Calculations with PBE+D3(BJ) in VASP are used to find the pressure at which the mean nearest-neighbour distance of CuIrAs2I2 (P2_1/c) equals 2.5378 Å to within 0.0020 Å. Only the settings 0, 2, 4 and 8 GPa were available for the runs.

First, 0 GPa is tried, giving 2.5457 Å. It is known that pressure usually brings the atoms closer together. With the present value too high, the next run therefore uses 2 GPa, which yields 2.5365 Å. This is within the tolerance, so the search ends here.